## Finding a match in band gap among crystals of space group P3m1

Here's a search through 14 crystals of space group P3m1 for a band gap of 2.78 eV (tolerance 0.08 eV). Each band gap is a PBEsol+D3(BJ) calculation in GPAW, done one candidate at a time.

For each candidate, the formation energy is already available from earlier calculations:

```
candidate   formation energy (eV/atom)
Ga2InAs3                         -0.20
GaInP2                           -0.22
Zn3BeSe4                         -0.61
Zn4TeSe2S                        -0.56
Al3SbAsP                         -0.25
ZnCdHgTe3                        -0.21
MgCdSe2                          -0.83
AlIn2Sb2P                        -0.06
B3AsP2                           -0.29
Cd3SnTeSe3                       -0.31
ZnGeAsP                          -0.07
GeC                               0.34
GaAlN2                           -1.04
In3SbAsP                         -0.06
```

Among crystals of space group P3m1, the earlier data show formation energy and band gap mostly moving in opposite directions: a higher formation energy usually means a smaller band gap. The choice of candidates follows that.

The first calculation is for GeC. It gives 1.98 eV. Since the result is below the target, I picked a crystal with a lower formation energy, AlIn2Sb2P with -0.06 eV/atom, and got 0.00 eV. AlIn2Sb2P went in the opposite direction to what the formation energy suggested, so the formation energy is only a rough guide. Since the result is below the target, I picked a crystal with a lower formation energy, MgCdSe2 with -0.83 eV/atom, and got 1.39 eV. The value falls short, so the search moves to a lower formation energy. GaAlN2, with -1.04 eV/atom, comes out at 2.83 eV. It's within the tolerance, so this is the one. Total: four runs.